Calculations with SevenNet-0 in SevenNet are used to find at which strain along [001] under uniaxial stress the volume per atom of TiPd3 (Cu3Au type) equals 15.237 Å³, within 0.004 Å³. Calculations are available only at -1.6, -0.8, 0, +0.8 and +1.6 %.

The calculation at 0 %, the first in the series, gives 15.190 Å³. So far the value is too low. It is known that stretching a crystal usually gives it more volume, and this points to +1.6 % as the next setting. The calculation there gives 15.238 Å³.

That is close enough to the target of 15.237 Å³, and the search stops here. By interpolation between the runs, the setting for exactly 15.237 Å³ is about +1.567 %.